### Matching a prescribed minimum direct gap within a set of sheets that contain tellurium

One at a time, 12 sheets that contain tellurium are calculated with LDA in CP2K 2026.2 until one gives a minimum direct gap of 0.53 eV within 0.05 eV.

For each candidate, the mean nearest-neighbour distance from earlier calculations is shown below.

```
candidate            form  mean nearest-neighbour distance (Å)
BiSbTe2Se        3 layers                               2.9684
ScSbTeSe2    single layer                               2.7726
Bi5SbTe9         2 layers                               3.0544
GaIn5Te6     single layer                               2.7088
Ge2Sb4Te7Se  single layer                               2.8952
ScGeSbTe4    single layer                               2.8922
GeTe         single layer                               2.6902
GaIn3Te4     single layer                               2.6971
InGeSbTe4    single layer                               2.9176
Sb4Te3Se3    single layer                               2.8958
GeBi2Te3Se   single layer                               2.9546
Sc2TeSeS     single layer                               2.6064
```

Among sheets that contain tellurium, a larger mean nearest-neighbour distance has mostly gone with a smaller minimum direct gap in earlier results. The choice of candidates follows this trend. The calculation for Sb4Te3Se3 comes first and returns 0.91 eV. A larger mean nearest-neighbour distance is needed, and Bi5SbTe9 (3.0544 Å) is calculated next, returning 0.52 eV. This crystal is the one sought, and the search ends after two runs.